### Which biaxial strain in the (001) plane gives ZrHf3O8 (P-42m) the minimum direct gap we want

We want the biaxial strain in the (001) plane at which ZrHf3O8 (P-42m) has a minimum direct gap of 4.158 eV, give or take 0.020 eV. I used PBE in CP2K 2026.2 to find it. I can only run it at -1, 0, +1 and +2 %.

At +1 %, the first result is 4.388 eV. The value is above the target. With a single run the direction is unclear, so I tried +2 %. That gives 4.167 eV. That result meets the target within the tolerance. No further runs are needed.